Volume per atom of GaIn6SbAs6 (R3m) as a function of pressure

The aim is to find the pressure at which the volume per atom of GaIn6SbAs6 (R3m) reaches 28.548 Å³, within 0.040 Å³. This is determined from WC calculations in SIESTA. Results can be obtained for 0, 0.5, 1 and 1.5 GPa, and for no setting in between or beyond.

A first run at 0 GPa yields 28.787 Å³. So far the result is too high. It is known that pressure lowers the volume per atom. This points to 1 GPa as the next setting, and it gives 28.297 Å³. A straight line through the last two runs reaches the target at about 0.49 GPa. The nearest available setting is 0.5 GPa, which gives 28.535 Å³. This meets the target within the tolerance. The search ends after three runs.

All runs are summarised below in order of execution.

| pressure (GPa) | volume per atom (Å³) |
|---|---|
| 0 | 28.787 |
| 1 | 28.297 |
| 0.5 | 28.535 |